The question here is which of 14 crystals that contain chlorine has an electronic permittivity of 4.794, within 0.100. The electronic permittivity is calculated with r2SCAN in the unnamed plane-wave code, one candidate at a time. From earlier calculations, the band gap of each candidate is already known. Here they are:

```
candidate,structure,band gap (eV)
Ag2BrCl,P4/mmm,1.179
Mg4ClF7,Pm,5.136
K2BrClO6,R3m,4.842
Li2ClF,P4/mmm,7.312
Ba4ClF7,Pm,6.717
Li4BrCl3,Pm-3m,6.847
Ag2BrCl,P-4m2,1.579
AgCl,P6_3/mmc,1.805
Ag5PS4Cl2,Amm2,1.835
Cs4Sn4BrCl11,Pm,3.373
BaCa3Cl4F4,I4mm,6.126
K4BrCl3,R-3m,5.231
AuCl,I4_1/amd,2.169
K4I3Cl,Im-3m,4.242
```

In earlier results for crystals that contain chlorine, the ones with a larger band gap were mostly the ones whose electronic permittivity was lower, and that guided the order of the search.

The first candidate was K4I3Cl, with an electronic permittivity of 2.913. Since the result is below the target, I moved to a smaller band gap and took Ag2BrCl (P4/mmm) (1.179 eV), which gave 4.867. Since that is close enough to 4.794, this crystal is the one the search was meant to find, and the search ends after two runs.